To find the biaxial strain in the (010) plane that gives In2Ge2O7 (C2/m) a minimum direct gap of 1.72 eV within 0.01 eV, I ran a series of PBE calculations with GPAW. I could run the calculations only at the following settings: 0, +1.2, +2.4 and +3.6 %.

My first calculation was made at 0 % and gave 1.79 eV.

At the extreme setting used first, the result came out too high. This left settings on one side only, and the following run, at +1.2 %, gave 1.72 eV. This falls within the tolerance, and the search was complete.